Calculations with HSE06 in the unnamed plane-wave code were made one candidate at a time to find which of 11 films with (100) faces had a band gap of 3.5 eV, with a tolerance of 0.1 eV.

Earlier calculations had already given the mean nearest-neighbour distance for every candidate. These values are collected below.

| candidate | crystal structure | film | mean nearest-neighbour distance (Å) |
|---|---|---|---|
| Mg2AlAgS4(100) | I-42m | 11.3 Å | 2.3041 |
| Sr2MgSb2(100) | Cmc2_1 | 4.7 Å | 2.9474 |
| SrS3(100) | Aea2 | 13.5 Å | 2.2968 |
| MgAg2GeTe4(100) | I-42m | 12.7 Å | 2.6386 |
| Sr2ZnCu2S2O2(100) | I4/mmm | 6.0 Å | 2.2447 |
| Zn2GaNO2(100) | Cmc2_1 | 14.4 Å | 1.9145 |
| Zn3Hg2Se5(100) | Imm2 | 8.2 Å | 2.4578 |
| BaAgSeF(100) | P4/nmm | 6.5 Å | 2.5822 |
| TeO2(100) | P4_12_12 | 12.1 Å | 1.8548 |
| Bi2SO2(100) | Pnnm | 3.8 Å | 2.2301 |
| GaAg2BS4(100) | I-4 | 11.0 Å | 2.1216 |

For films with (100) faces, earlier work had found that the band gap tended to be smaller when the mean nearest-neighbour distance was larger. This served as a guide in choosing candidates.

The first candidate was SrS3(100), whose band gap came out at 2.2 eV. This was too low, so a crystal with a smaller mean nearest-neighbour distance was taken next: TeO2(100), whose mean nearest-neighbour distance was 1.8548 Å. It gave 4.1 eV. A straight line through the two most recent results met the target at a mean nearest-neighbour distance of about 1.9944 Å. Since Zn2GaNO2(100) came nearest with 1.9145 Å, it was taken next and gave 2.8 eV. The search ended without a match. Taken together with the rule that had guided it, the results indicated that the desired crystal would have its mean nearest-neighbour distance between 1.8548 Å and 1.9145 Å, yet none of the candidates still untried fell within that range. The nearest value obtained was that of TeO2(100), at 4.1 eV.